### The estimated Vickers hardness of crystals of space group Pmm2: a targeted screening

This search looks among 11 crystals of space group Pmm2 for one whose estimated Vickers hardness is 10.1 GPa within 0.2 GPa, calculating candidates one by one with PBEsol in the unnamed code.

Values of the bulk modulus from earlier calculations are available for all candidates and appear in the table that follows.

<table>
<tr><th>candidate</th><th>bulk modulus (GPa)</th></tr>
<tr><td>Si7Sn</td><td>84.3</td></tr>
<tr><td>Si7C</td><td>105.9</td></tr>
<tr><td>AlGaSbAs</td><td>60.2</td></tr>
<tr><td>Ga6Sb3AsP2</td><td>63.3</td></tr>
<tr><td>Ga2In2Sb3As</td><td>49.5</td></tr>
<tr><td>Ga6Sb5P</td><td>54.2</td></tr>
<tr><td>Al6Sb5P</td><td>57.6</td></tr>
<tr><td>In6Sb5P</td><td>45.5</td></tr>
<tr><td>Al3SbAsP</td><td>69.0</td></tr>
<tr><td>Al2In4AsP5</td><td>71.0</td></tr>
<tr><td>SiGe2Sn</td><td>63.4</td></tr>
</table>

For crystals of space group Pmm2, earlier results indicate that the estimated Vickers hardness is mostly higher where the bulk modulus is higher, and the search made use of this.

We begin with Si7Sn, which gives 8.1 GPa.

To raise the result, we choose a crystal with a higher bulk modulus, Si7C at 105.9 GPa, which gives 10.2 GPa.

After two runs, Si7C gives 10.2 GPa, which meets the target of 10.1 GPa.